For CaHfAl2O6 (Imm2), the question is which pressure gives a mean nearest-neighbour distance of 1.9375 Å, to within 0.0020 Å. It is answered with PET-OMat-S calculations in UPET. No settings other than 0, 4, 8 and 12 GPa are available for calculation.

Starting at 0 GPa gives 1.9490 Å.

Because pressure usually brings the atoms closer together, a value that is too high points towards 4 GPa. That setting yields 1.9371 Å.

The result is close enough to the target, and no further runs are needed.